Calculations with PBE+D4 in CP2K locate the thickness of a film with (11-20) faces that brings the ionisation energy of Li4SeS (R-3m) to 5.299 eV, within 0.004 eV. The computed data cover only the settings 4.2, 6.2, 8.3 and 10.4 Å.

Run one, at 10.4 Å, gives 5.325 eV.

The next run uses 8.3 Å and gives 5.308 eV. It lies on the only remaining side, because the first run, at an extreme setting, was too high.

A further step, to 4.2 Å, yields 5.215 eV.

Since the target falls between the runs at 4.2 Å and 8.3 Å, the next run, at 6.2 Å, gives 5.297 eV.

This is within the tolerance of the target, and the search ends.